### Maximum atomic spin moment across crystals that contain nitrogen

Among 9 crystals that contain nitrogen, I searched for one with a maximum atomic spin moment of 2.308 μB, within 0.100 μB. The calculations used LDA in CP2K, one candidate per run. I took structures that had already been relaxed with PBE. I looked up the density of states near the Fermi level for each candidate in earlier calculations. The table below lists them.

| candidate | DOS within 0.2 eV of the Fermi level (states/eV per atom) |
|---|---|
| Fe4N (P-43m) | 1.06 |
| TiVCrN3 (P3m1) | 0.94 |
| Mn2NCl (P3m1) | 0.71 |
| Ti2CrN3 (P-3m1) | 0.51 |
| Sc2Ni2Br3N3 (P-6m2) | 0.75 |
| Co2NCl (P3m1) | 1.52 |
| RbAlCuN2 (P-4m2) | 0.35 |
| Sc2MnSiN4 (P-6m2) | 0.20 |
| ZnNiIN (R3m) | 0.54 |

Earlier results tell us something about crystals that contain nitrogen. When the density of states near the Fermi level is higher, the maximum atomic spin moment is mostly smaller. I relied on that. The first candidate is Sc2MnSiN4. Its maximum atomic spin moment comes out as 4.095 μB. That is too high. So the next candidate has a higher density of states near the Fermi level: Mn2NCl, at 0.71 states/eV per atom. It gives 3.462 μB. The result is above the target. I moved to a crystal with a higher density of states near the Fermi level, Fe4N with 1.06 states/eV per atom. It comes out at 2.280 μB. So this is the crystal that meets 2.308 μB.